This entry searches 10 crystals of four elements for a band gap of 3.198 eV, within 0.100 eV. Each candidate is calculated in turn with OFR2 in VASP.

The table lists the formation energy of each candidate, taken from earlier calculations.

| candidate | structure | formation energy (eV/atom) |
|---|---|---|
| Nb2GaInO8 | P2 | −2.3988 |
| Ba2TaBiO6 | C2/m | −2.6550 |
| CdAu2SnTe4 | I-42m | −0.1560 |
| Nb4Co4SiGe3 | P-43m | −0.6049 |
| Al3BP2N2 | P-4m2 | −0.8370 |
| BeCu2GeSe4 | I-4 | −0.4112 |
| Hf2TiTaN2 | Amm2 | −1.3221 |
| YScV2O8 | I-4 | −3.0552 |
| Hf2SiGeO8 | I-4m2 | −2.9741 |
| NaMg4As2P | P4/mmm | −0.6047 |

Earlier data on crystals of four elements link the formation energy to the band gap. A higher formation energy there mostly means a smaller band gap. This directs the search.

The first candidate is NaMg4As2P. Its band gap comes out at 0.849 eV. Below the target. The search turns to Nb2GaInO8, whose formation energy is −2.3988 eV/atom, a lower value. Its result is 3.232 eV. This crystal is the one sought. The search ends.